## A target band gap among crystals that contain arsenic

This part records a search among 13 crystals that contain arsenic for a band gap of 2.31 eV, within 0.09 eV. Each candidate was calculated on its own with HSEsol in VASP. I took the crystal structures as relaxed with r2SCAN and did not relax them again.

I already had the mean atomic mass of each candidate. The list follows.

```
candidate      structure  mean atomic mass (u)
AlIn2Sb2As          Imm2                 95.84
TaAsP               C2/m                 95.62
Al3As2P             P3m1                 43.63
Al2AsP              P3m1                 39.96
ZnGeAs2             Aem2                 71.96
Cd3As2             Pn-3m                 97.41
SiAs2O7           P6_3/m                 28.99
IrAs2             P2_1/c                114.02
Tl3AsSe3             R3m                132.14
AlIn5As5P             Pm                 83.89
InAs         zinc blende                 94.87
Mg5CdAs4           P-42m                 53.36
TaNb3Sb2As2         Pmm2                106.63
```

Earlier results show that, among crystals that contain arsenic, a higher mean atomic mass mostly goes with a smaller band gap. This guided which candidate I tried next.

I calculated ZnGeAs2 first. The result was 0.30 eV. Since the result was too low, the next candidate needed a lower mean atomic mass. I chose SiAs2O7, with 28.99 u, and got 5.29 eV. A straight line through the last two results puts the target at a mean atomic mass of about 54.65 u. Of the candidates left, Mg5CdAs4 comes nearest with 53.36 u, and it gave 0.85 eV. Following a straight line through the last two results leads to a mean atomic mass of about 45.35 u. I ran Al3As2P, the nearest remaining candidate at 43.63 u, and obtained 1.99 eV. The last two results place the target at a mean atomic mass of about 40.90 u on a straight line. Nearest among the remaining crystals is Al2AsP (39.96 u), which gave 2.26 eV. That matches the target of 2.31 eV within the tolerance, which makes this crystal the one sought. The search took five runs.